Finding the shear strain between [001] and [110] for a target minimum direct gap in LaAlO3 (cubic perovskite)

This search concerns LaAlO3 (cubic perovskite) and its minimum direct gap. The target is 3.58 eV, with a tolerance of 0.01 eV. The setting to vary is the shear strain between [001] and [110], and the runs use PBE in the unnamed plane-wave code. The only settings that can be computed are 0, +1.12, +2.25 and +3.38 %.

The first run is at 0 %. It gives 3.63 eV. With the starting setting at the edge of what is available and its result above the target, the search can only proceed in one direction. It moves to +2.25 %, where the calculation returns 3.53 eV. The last two runs define a straight line. That line meets the target at about +1.1 %. The next run is at the nearest available setting, +1.12 %, and gives 3.58 eV. The result falls inside the tolerance. The search is complete.